The search covers 10 crystals of four elements, looking for a volume per atom of 19.71 Å³ within 0.60 Å³, and each candidate is calculated individually with LDA in VASP 6.6.1.

For all candidates the mean atomic mass is known in advance, as shown in the following table.

```
candidate,structure,mean atomic mass (u)
ZnCu2SiSe4,Pmn2_1,67.06
CsMgBiO3,Cm,69.03
CaBeBC,P3m1,17.98
K2LiAlF6,Fm-3m,22.61
CsLiMoO4,F-43m,42.83
La2AgAuSb4,Pccm,133.71
Cs2AgSbCl6,Fm-3m,70.81
CaAlSiH,P3m1,24.04
Ba2V3Tl5O12,P-42m,74.61
AgBiSCl2,Cmcm,83.96
```

Earlier results for crystals of four elements show that those with a higher mean atomic mass mostly have a larger volume per atom, which helps guide the choice of the next candidate.

The search begins with La2AgAuSb4, for which the volume per atom is 24.83 Å³. Being too high, this calls for a candidate with a mean atomic mass that is lower. AgBiSCl2, at 83.96 u, gives 22.30 Å³. Drawing a straight line through the two most recent results suggests a mean atomic mass near 33.03 u, so the next candidate is CaAlSiH, with 24.04 u, which yields 16.19 Å³. A straight line through the last two results puts the target at a mean atomic mass of about 58.56 u. Of the remaining candidates, ZnCu2SiSe4 comes closest at 67.06 u, and it gives 20.16 Å³. This is the crystal we were looking for, so the search stops here.